Target: a mean nearest-neighbour distance of 2.2338 Å, with a tolerance of 0.0100 Å. Candidates: 9 crystals of four elements. Each is calculated in turn with BLYP in SIESTA.

The table below gives the known mean atomic mass of every candidate.

```
candidate,mean atomic mass (u)
NbSnPb2O6 (P4/mmm),72.20
TaPb2BiO6 (P4/mmm),90.03
SiGeN2O (Cc),28.95
AlInCu2F8 (Immm),35.07
Cs2MnSnTe4 (Fddd),118.73
ZrSnPb2O6 (P4mm),72.03
Mn2NiSnO6 (R3),38.33
Sr2NbSnO6 (P4/mmm),48.29
Na2TaNbO6 (C2),41.58
```

For crystals of four elements, earlier results show that the mean nearest-neighbour distance is mostly larger where the mean atomic mass is higher. We let this guide the search.

First up is TaPb2BiO6, which gives 2.2727 Å. The last value is too high. A lower mean atomic mass points to NbSnPb2O6, at 72.20 u, which gives 2.2371 Å. The result is close enough to 2.2338 Å, so we have found the crystal we were after.